# Tuning the mean nearest-neighbour distance of Ta2Co3Mo3 (Amm2) by pressure

This workflow looks for the pressure that brings the mean nearest-neighbour distance of Ta2Co3Mo3 (Amm2) to 2.576 Å, allowing a deviation of 0.001 Å, and answers the question with PBE calculations in VASP. The available settings are 0, 2.5, 5, 7.5 and 10 GPa, and runs at any other setting are not possible.

The first run, at 0 GPa, gives 2.582 Å. The value obtained so far is too high. Because pressure usually brings the atoms closer together, the search moves to 5 GPa, which gives 2.568 Å.

From the last two points, a linear estimate places the target at roughly 2.1 GPa. The run at 2.5 GPa, the closest setting on offer, returns 2.575 Å. The value is close enough to the target, and the workflow ends the search at this point.